Co (fcc): choice of biaxial strain in the (110) plane for a target volume per atom

At what biaxial strain in the (110) plane does the volume per atom of Co (fcc) reach 10.87 Å³, within 0.01 Å³? Calculations with PBE in GPAW answer this. No setting other than -0.5, 0, +0.5 and +1 % is open for a run.

At 0 %, the first result is 10.95 Å³. The last result was too high. The choice of the next setting follows from the fact that stretching a crystal usually gives it more volume. That setting is -0.5 %. It yields 10.87 Å³. The result meets the target within the tolerance. No further runs are needed.